The aim is to find the strain along the line at right angles to a shortest lattice vector under uniaxial stress at which MgCdCl4 (single layer) has a mean nearest-neighbour distance of 2.5229 Å, within 0.0007 Å. Each run is a PET-OMAD-S+D3(BJ) calculation in UPET 0.3.1. The choice of setting is restricted to 0, +1, +2 and +4 %.

Starting at 0 % gives 2.5188 Å.

The search moves to +2 %, because the value is too low and stretching a crystal usually moves its atoms apart. At +2 % the result is 2.5261 Å.

A linear estimate from the last two runs puts the target near +1.1 %. The next run is at +1 %, the closest setting available, and gives 2.5234 Å.

That meets the target of 2.5229 Å. Search complete.